The question here is which of 10 crystals of two elements has a volume per atom of 19.86 Å³, within 0.60 Å³. The volume per atom is calculated for one candidate at a time with PBE in the unnamed plane-wave code.

For all candidates, the known mean atomic mass is given in the following table.

```
candidate  structure  mean atomic mass (u)
BAs             Pmmm                 42.87
WSi2            Fddd                 80.00
SbC             Pnma                 66.89
Si4O            P4/m                 25.67
Ge3N            R-3m                 57.97
BaS               Pm                 84.70
GaAs4         P6/mmm                 73.88
ZrTa3         I4/mmm                158.52
Fe4Si          F-43m                 50.29
Ga3Cl         P4/mmm                 61.15
```

The choice of the next candidate draws on earlier results for crystals of two elements: there, a higher mean atomic mass mostly accompanies a larger volume per atom.

A first calculation for GaAs4 yields 28.13 Å³. To bring the value down, the next candidate is Si4O, whose mean atomic mass is lower at 25.67 u. The result is 13.49 Å³. A straight line through the last two results puts the target at a mean atomic mass of about 46.65 u. Of the candidates left, Fe4Si comes nearest at 50.29 u, and it gives 14.11 Å³. The result is too low, so the next candidate should have a higher mean atomic mass: Ga3Cl, at 61.15 u, which gives 20.65 Å³. From a straight line through the last two points, a mean atomic mass of about 59.84 u should meet the target. The nearest candidate left is Ge3N, at 57.97 u, giving 19.89 Å³. Here the tolerance is met, and this crystal is the one that was looked for.